Among 14 crystals that contain rubidium, one is sought whose maximum zone-centre phonon frequency without LO shift equals 281.3 cm⁻¹ within 40.0 cm⁻¹. The candidates are calculated one after the other with PBEsol in VASP.

The table below lists the mean atomic mass of each candidate, which is already known.

```json
[
  {"candidate": "RbInBr4 (P2_1/c)", "mean atomic mass (u)": 87},
  {"candidate": "RbTlTe2 (P6_3/mmc)", "mean atomic mass (u)": 136},
  {"candidate": "RbBrF6 (R-3)", "mean atomic mass (u)": 35},
  {"candidate": "Rb2WCl6 (Fm-3m)", "mean atomic mass (u)": 63},
  {"candidate": "Rb2LaAgCl6 (Fm-3m)", "mean atomic mass (u)": 63},
  {"candidate": "Rb2HgO2 (I4/mmm)", "mean atomic mass (u)": 81},
  {"candidate": "Rb2BaMgP2O8 (P-3m1)", "mean atomic mass (u)": 37},
  {"candidate": "CsRbZrI6 (F-43m)", "mean atomic mass (u)": 119},
  {"candidate": "RbI (CsCl type)", "mean atomic mass (u)": 106},
  {"candidate": "RbBe2BO3F2 (R32)", "mean atomic mass (u)": 22},
  {"candidate": "RbScSe2 (R-3m)", "mean atomic mass (u)": 72},
  {"candidate": "RbYF4 (R-3m)", "mean atomic mass (u)": 42},
  {"candidate": "RbCl (rock salt)", "mean atomic mass (u)": 60},
  {"candidate": "Rb2PtF6 (P-3m1)", "mean atomic mass (u)": 53}
]
```

Among crystals that contain rubidium, the maximum zone-centre phonon frequency without LO shift has in earlier results mostly fallen as the mean atomic mass rises, and the search is guided accordingly.

The search begins with Rb2WCl6. Its maximum zone-centre phonon frequency without LO shift is calculated to be 349.2 cm⁻¹.

To lower the result, the search moves to a higher mean atomic mass: RbScSe2, with 72 u, gives 270.1 cm⁻¹.

This lies within the tolerance, and the crystal is accordingly the one sought.